### Search over biaxial strain in the (11-20) plane for a target maximum zone-centre phonon frequency without LO shift in BaGaGeH (P3m1)

The question addressed here is what biaxial strain in the (11-20) plane gives BaGaGeH (P3m1) a maximum zone-centre phonon frequency without LO shift of 1059.30 cm⁻¹, within 3.00 cm⁻¹. It is answered by a sequence of PBE calculations in GPAW 26.7.0. Calculations are available only at the following settings: 0, +1.5, +3 and +4.5 %.

At 0 %, the initial calculation yields 1095.18 cm⁻¹.

At the extreme setting used first, the value was too high. This leaves only the settings on one side to be tried. The run at +3 % gives 1057.42 cm⁻¹.

The result is within the tolerance, so no further run is needed. In total, two runs were made.

An interpolation between the calculated points places the exact value of 1059.30 cm⁻¹ at roughly +2.85 %.